Calculations with SevenNet-l3i5 in SevenNet are used to find the thickness of a film with (11-20) faces for which MgZnO2 (R3m) attains a mean nearest-neighbour distance of 1.948 Å, to within 0.002 Å. The settings considered here are restricted to 4.9, 6.5, 8.1 and 9.7 Å.

An initial run is made at 8.1 Å and results in 1.940 Å.
This value is too low, and a single run does not show in which direction to proceed, so a second run is made at 9.7 Å. It gives 1.948 Å.
The result is therefore sufficiently close to the target of 1.948 Å, and no further runs were needed.